## Which strain along [1-100] under uniaxial stress gives the target minimum direct gap in YScAlInO6 (R3)

For YScAlInO6 (R3), the minimum direct gap is to be brought to 3.78 eV within 0.01 eV by choosing the strain along [1-100] under uniaxial stress. Runs use PBE in VASP. The available settings are -1.5, 0, +1.5 and +3 %, and no others.

Starting at 0 %, the value comes out at 3.86 eV. That is too high, and one run does not show which way to go. A second run at -1.5 % gives 3.89 eV.

On a linear estimate the target lies at about +4.0 %. The nearest setting that can be used is +3 %. It gives 3.71 eV. The last two runs, joined by a straight line, point to about +1.3 %. The run is made at +1.5 %, the nearest setting, and gives 3.79 eV. The run at +1.5 % gives 3.79 eV, which meets the target of 3.78 eV.